Among 8 films with (10-10) faces that contain silicon, we search for one with an ionisation energy of 4.52 eV, within 0.10 eV, calculating each candidate in turn with PBE in VASP. Each candidate's band gap comes from earlier calculations and appears in the table below.

| candidate | crystal structure | film | band gap (eV) |
|---|---|---|---|
| HfSiO4(10-10) | P6_3mc | 5.1 Å | 4.5 |
| SiGe(10-10) | wurtzite | 6.8 Å, H-capped | 1.1 |
| Zn3Si2GeN6(10-10) | P31m | 9.4 Å | 0.7 |
| Si(10-10) | P6_3/mmc | 16.7 Å, H-capped | 0.6 |
| TiSiC2(10-10) | P6_3mc | 8.3 Å | 0.4 |
| SiO2(10-10) | P3_121 | 15.9 Å | 2.5 |
| Si3Sn(10-10) | P-3m1 | 7.0 Å, H-capped | 0.6 |
| HfSiC2(10-10) | P6_3mc | 5.8 Å | 0.9 |

For films with (10-10) faces that contain silicon, earlier results link the two properties: where the band gap is larger, the ionisation energy is mostly higher too. That pattern steers the search.

1. The first candidate is HfSiO4(10-10), and its ionisation energy comes out at 7.61 eV.
2. That is too high, so we pick a crystal with a smaller band gap: SiGe(10-10), with 1.1 eV. It gives 4.58 eV.

This is the crystal the search is after, found after two runs.